At which shear strain between [001] and [110] does the minimum direct gap of CdS (zinc blende) come to 0.96 eV, within 0.01 eV? Calculations with PBEsol in VASP 6.6.1 answer this. Results are available for 0, +2.25, +4.5 and +6.75 %, and nowhere in between.

A first calculation at 0 % yields 1.01 eV. Starting from an end of the range produced a value that was too high, so all remaining candidates lie on one side. Next in line is +2.25 %, with a result of 0.96 eV. This is within the tolerance, so the search ends here.